Screening crystals of space group I4_1md that contain oxygen by maximum atomic spin moment

The question was which of 9 crystals of space group I4_1md that contain oxygen reaches a maximum atomic spin moment of 2.7 μB within 0.1 μB, and we answered it by calculating one candidate at a time with PBE in VASP. From earlier calculations, the candidates have the following values of mean nearest-neighbour distance.

```
candidate,mean nearest-neighbour distance (Å)
VSnO4,1.9611
NbVO4,1.9659
HfVO4,1.9526
TaVO4,1.9850
VCrO4,1.8737
NbCrO4,1.9457
TiNbO4,2.0019
FeSbO4,1.9363
TiTaO4,2.0025
```

Since crystals of space group I4_1md that contain oxygen with a larger mean nearest-neighbour distance have mostly shown a smaller maximum atomic spin moment in earlier results, the candidates are chosen with this in mind. A first calculation for TaVO4 yields a maximum atomic spin moment of 1.8 μB. Since the result is too low, we chose NbCrO4, whose mean nearest-neighbour distance is smaller at 1.9457 Å, and obtained 2.7 μB. With this the target of 2.7 μB is met within the tolerance, and this crystal is the answer.